We want to find the pressure at which the volume per atom of GaN (wurtzite) reaches 10.48 Å³, within 0.10 Å³. To answer this, we run PBEsol calculations in the unnamed plane-wave code. The settings open to us are limited to -2, -1, 0, 1.8, 4.2, 9, 18, 30, 45 and 60 GPa, so only these can be considered.

We begin at 0 GPa, which gives 11.37 Å³.

We know that pressure lowers the volume per atom. With the current value too high, this points to 4.2 GPa as the next setting, and the run there gives 11.13 Å³.

Fitting a straight line to the last two points, we expect the target at roughly 15.6 GPa. The closest available choice, 18 GPa, yields 10.50 Å³.

Since this falls within the tolerance, the search ends after three runs.